**The band gap across crystals that contain silicon and the search for a match**

The question here is which of 10 crystals that contain silicon has a band gap of 2.823 eV to within 0.200 eV. We calculate the band gap candidate by candidate with r2SCAN+rVV10, using VASP. Before the calculations reported here, each structure was relaxed with r2SCAN.

For guidance we list the known mean atomic mass of each candidate:

```
candidate          mean atomic mass (u)
Hf2TaNbSi4 (Pmmm)                  92.9
ZnSiO3 (R-3)                       28.3
Mg2SiO4 (Pnma)                     20.1
Si2SnN4 (Pm)                       33.0
ZrHfSiO6 (P3m1)                    43.8
CrMoSi2 (P2_1)                     51.0
SiO2 (P3_221)                      20.0
TiWSiC (R3m)                       68.0
NbSi3C4 (Cmmm)                     28.2
CoIrSi2 (Pmn2_1)                   76.8
```

Among crystals that contain silicon, a higher mean atomic mass has mostly gone together with a smaller band gap in earlier results. This trend guides which candidate we try next.

1. We begin with SiO2, whose band gap comes out at 6.487 eV.
2. This is too high, so we turn to a crystal with a higher mean atomic mass: CrMoSi2, whose mean atomic mass is 51.0 u. It gives 0.000 eV.
3. Following a straight line through the previous two results, the target lies at a mean atomic mass of about 37.5 u. We therefore take Si2SnN4, whose mean atomic mass of 33.0 u is closest among the rest, and obtain 2.627 eV.

That result lies within the tolerance, which makes this crystal the one sought. The search took three runs in total.